## Finding the share of Se replaced by S that gives GeSe2 (Ibam) a chosen volume per atom

At which share of Se replaced by S does the volume per atom of GeSe2 (Ibam) come to 27.007 Å³, within 0.200 Å³? This is answered with PBE+D3(BJ) in CP2K. The calculations cover only the settings 0, 25, 50, 75 and 100 %.

The search starts at 75 %. This gives 26.016 Å³. The result is too low, but one run cannot show which way to move. A second run at 25 % gives 27.739 Å³. A linear estimate from the last two runs puts the target near 46 %. The closest available setting is 50 %, which gives 26.931 Å³. This is within the tolerance. The search ends here.